## A search among crystals of four elements for a specified minimum direct gap

Which of 12 crystals of four elements has a minimum direct gap of 1.84 eV, within 0.10 eV? The minimum direct gap is calculated for one candidate at a time with WC in GPAW. For each candidate, the mean nearest-neighbour distance has already been calculated. These values are as follows.

```json
[
  {"candidate": "MgHgTeSe", "structure": "P3m1", "mean nearest-neighbour distance (Å)": 2.677},
  {"candidate": "InCu2BSe4", "structure": "I-4", "mean nearest-neighbour distance (Å)": 2.229},
  {"candidate": "LaYAl2O6", "structure": "P4/mmm", "mean nearest-neighbour distance (Å)": 2.010},
  {"candidate": "BaSrTi2O6", "structure": "Fm-3m", "mean nearest-neighbour distance (Å)": 2.135},
  {"candidate": "GaInB2N4", "structure": "P-42m", "mean nearest-neighbour distance (Å)": 1.745},
  {"candidate": "AlGaBAs3", "structure": "P3m1", "mean nearest-neighbour distance (Å)": 2.269},
  {"candidate": "AlInSbAs", "structure": "Pmm2", "mean nearest-neighbour distance (Å)": 2.579},
  {"candidate": "NaGa2AgTe4", "structure": "I-4", "mean nearest-neighbour distance (Å)": 2.688},
  {"candidate": "Al2GaAs2P", "structure": "P3m1", "mean nearest-neighbour distance (Å)": 2.417},
  {"candidate": "SrCa2PN", "structure": "P4/mmm", "mean nearest-neighbour distance (Å)": 2.574},
  {"candidate": "MgPbTeSe", "structure": "P3m1", "mean nearest-neighbour distance (Å)": 2.762},
  {"candidate": "BaSrHf2O6", "structure": "Fm-3m", "mean nearest-neighbour distance (Å)": 2.243}
]
```

Previous calculations on crystals of four elements show that a smaller minimum direct gap is mostly found together with a larger mean nearest-neighbour distance. The next candidate is chosen with this in mind.

The search starts with MgPbTeSe, and the result is 1.34 eV.

The last value being too low, MgHgTeSe follows, with a smaller mean nearest-neighbour distance of 2.677 Å. It returns 0.33 eV.

The result for MgHgTeSe moved away from the target, contrary to the rule of thumb, so mean nearest-neighbour distance is not all that matters. The search continues. Since the value falls short of the target, the next candidate has a smaller mean nearest-neighbour distance. This is AlGaBAs3 (2.269 Å), which yields 0.20 eV.

Against expectation, AlGaBAs3 gives a value further from the target. Mean nearest-neighbour distance evidently does not decide the outcome alone, and the search proceeds. Being too low, the last result points to a smaller mean nearest-neighbour distance. GaInB2N4, with 1.745 Å, is calculated next and gives 1.78 eV.

This is the crystal that was sought, and the search ends here.